The aim is to identify, among 12 elemental crystals, one with a bulk modulus of 190.7 GPa within 20.0 GPa, and to this end the candidates are calculated one at a time with GFN1-xTB in tblite. Previous calculations supply the volume per atom of all candidates considered here, which are listed in the following table.

| candidate | structure | volume per atom (Å³) |
|---|---|---|
| Sn | diamond | 34.4 |
| Pd | hcp | 15.9 |
| C | diamond | 5.6 |
| Ge | P6_3/mmc | 24.3 |
| Ru | hcp | 14.1 |
| Ir | hcp | 15.4 |
| Rh | hcp | 14.4 |
| Ag | hcp | 18.9 |
| Pd | fcc | 15.8 |
| C | I4/mmm | 5.9 |
| Ge | Ia-3 | 22.6 |
| Ge | P4_32_12 | 22.4 |

Among elemental crystals, a larger volume per atom has mostly gone together with a lower bulk modulus in earlier results, which provides a guide for the search.

1. The first crystal calculated is Pd (hcp), which gives 149.2 GPa.
2. This falls short of the target, and the search therefore turns to a crystal with a smaller volume per atom, namely Ru (14.1 Å³). Its result is 215.0 GPa.
3. A straight line through the last two results puts the target at a volume per atom of about 14.8 Å³. Among the remaining candidates, Rh comes nearest, with 14.4 Å³, and it gives 191.4 GPa.

The search therefore ends with this crystal, which matches the target of 190.7 GPa after three runs.